Using the unnamed code at the PBEsol level, we search for the share of Ga replaced by In that brings the lattice parameter a of AlGaAsP (R3m) to 6.99 Å within 0.01 Å. Runs are available at 0, 33.3, 66.7 and 100 % and at no intermediate values.

The first run, at 100 %, gives 7.08 Å.

An initial calculation at the limit of the range gave a value above the target. Only settings in one direction are therefore left, and 33.3 % follows with 6.90 Å.

Linear estimation from the last two points suggests about 67 %, so 66.7 % is run next, yielding 6.99 Å.

Since this matches the target of 6.99 Å within the tolerance, no further runs are needed.